The aim is to find, among 9 crystals of space group I422, one with a formation energy of -0.08 eV/atom within 0.01 eV/atom. Candidates are calculated one at a time with WC in SIESTA. Known values of the mean atomic mass for the candidates are as follows.

```
candidate  mean atomic mass (u)
Al4CuPt                   61.09
In4CuPd                  104.87
In4NiCu                   96.92
In4CuAu                  119.97
Na4MgAg                   37.36
In4CuAg                  105.12
Na4MgCu                   29.97
Na4MgCd                   38.11
Na4MgAu                   52.21
```

The choice is guided by earlier results for crystals of space group I422: in these, a higher mean atomic mass mostly accompanies a lower formation energy.

First, Na4MgCu is calculated, giving 0.19 eV/atom. As the value is above the target, In4NiCu is tried next, having a higher mean atomic mass (96.92 u). It yields -0.03 eV/atom. From a straight line through the last two points, a mean atomic mass of about 112.14 u is expected to meet the target. In4CuAg comes closest at 105.12 u and gives 0.00 eV/atom. Against the rule of thumb, In4CuAg lies further from the target. Other factors besides the mean atomic mass evidently play a part, and the search goes on. Since the result is too high, In4CuAu is chosen next for its higher mean atomic mass of 119.97 u. The result is -0.08 eV/atom. With the target at -0.08 eV/atom, this result is close enough, and the search concludes with this crystal.